**Magnetocrystalline anisotropy energy of CrRh3 (Cu3Au type) tuned by biaxial strain in the (001) plane**

The question was at which biaxial strain in the (001) plane the magnetocrystalline anisotropy energy of CrRh3 (Cu3Au type) came to -0.0086 meV/atom, within 0.0008 meV/atom. This was answered by PBEsol calculations in VASP 6.6.1. We could run the calculations at -2, -1, 0, +1 and +2 %, and at no other settings.

The series began at 0 %, with a result of 0.0000 meV/atom.

Since the value was too high and one run gave no direction, the next run was placed at -2 %. Result: 0.0047 meV/atom.

Stepping the wrong way had made things worse, so +2 %, on the opposite side, was tried next and gave -0.0109 meV/atom.

From a straight line through the last two points, the target lay at about +1.4 %. At +1 %, the nearest available setting, the result was -0.0070 meV/atom.

The search stopped without success. Runs at the neighbouring settings +1 % and +2 % fell on either side of the target, -0.0086 meV/atom, both outside the tolerance. +1 % was the closer, with -0.0070 meV/atom. By linear interpolation the target corresponded to about +1.4 %.